This search looks for the pressure that brings the lattice parameter a of BaPd2P2 (P4/mmm) to 4.274 Å within 0.003 Å. All runs use PBE in VASP. Only the settings 0, 0.5, 1 and 2 GPa were available for the runs.

The search begins at 2 GPa, with a result of 4.268 Å.

It is known that pressure usually shortens the lattice parameters. With the current value too low, this points to 0.5 GPa, and the result there is 4.292 Å.

With the target bracketed by the runs at 0.5 GPa and 2 GPa, a setting in between, 1 GPa, comes next and yields 4.284 Å.

The search ends without a match. Settings 1 GPa and 2 GPa are neighbours and their results bracket 4.274 Å, yet both fall outside the tolerance. Of the two, 2 GPa comes closest at 4.268 Å. Linear interpolation puts the target at about 1.62 GPa.